## Search over biaxial strain in the (001) plane for a set band gap in TiSi3C4 (P-4m2)

For TiSi3C4 (P-4m2), the biaxial strain in the (001) plane is varied until the band gap comes within 0.01 eV of 0.82 eV. All runs use GFN1-xTB in tblite. Runs are available only at -2, -1, 0, +1 and +2 %.

First run: 0.76 eV at 0 %. The result is too low. With only one point, the direction is unknown. A second run at -1 % gives 0.72 eV. That step was in the wrong direction. A run at +1 %, on the opposite side, gives 0.79 eV. The last two points, joined by a straight line, meet the target at about +1.9 %. The closest setting on offer is +2 %. There the value is 0.82 eV. That is within the allowed distance from 0.82 eV. The search is complete.